The goal is the share of S replaced by Te that brings the lattice parameter c of CuInS2 (I-42d) to 11.28 Å, with a tolerance of 0.07 Å. The runs use optPBE-vdW in VASP 6.6.1. Only the settings 0, 25, 50, 75 and 100 % are available for runs.

The search begins at 25 %, with a result of 11.64 Å. Too high, and with only one run the right direction is unclear, so we probe 0 %, which returns 11.30 Å. This lies within the tolerance of the target, so the search ends here.